### Which biaxial strain in the (001) plane brings Si2GeO6 (C222) to the desired volume per atom

I looked for the biaxial strain in the (001) plane at which Si2GeO6 (C222) has a volume per atom of 14.650 Å³, allowing 0.020 Å³ either way, using r2SCAN in the unnamed plane-wave code. The calculations can only be carried out at -1.6, -0.8, 0, +0.8 and +1.6 %, so the answer is limited to these settings.

I began at +0.8 %, which gave 14.568 Å³. It is known that stretching a crystal usually gives it more volume. As the value was too low, the next run used +1.6 %, and the result was 14.647 Å³. As this is within the tolerance, no further runs were needed. The search took two runs in total.